# Locating a crystal with a set effective electron mass among crystals that contain cadmium

The effective electron mass of 8 crystals that contain cadmium is calculated one candidate at a time, with PBEsol in Quantum ESPRESSO 7.5, until one reaches 0.134 mₑ within 0.010 mₑ. The table gives the band gap of every candidate from earlier calculations.

| candidate | band gap (eV) |
|---|---|
| Sc4ZnCdO8 (F-43m) | 3.034 |
| MgCd4Se5 (I-4m2) | 0.781 |
| Na2CdS2 (Ibam) | 1.693 |
| Ca2CdC3N6 (C2/m) | 2.925 |
| Mg3CdO4 (Amm2) | 1.708 |
| Cd7Se6S (Imm2) | 0.476 |
| ZnCd3Te3Se (R3m) | 0.352 |
| MgCd2Se3 (I-4m2) | 1.052 |

Earlier results for crystals that contain cadmium show that a larger band gap mostly goes with a larger effective electron mass. This guides the choice of candidates.

1. Mg3CdO4 is calculated first and gives 0.307 mₑ.
2. Too high. Next is a crystal with a smaller band gap: MgCd2Se3, at 1.052 eV. It gives 0.103 mₑ.
3. The value falls short of the target, so the next candidate has a larger band gap. Na2CdS2, at 1.693 eV, gives 0.232 mₑ.

The search ended without a match. From the results and the search rule, the wanted crystal should have a band gap between 1.052 eV and 1.693 eV, but no untried candidate falls in that range. The closest result was that of MgCd2Se3, at 0.103 mₑ.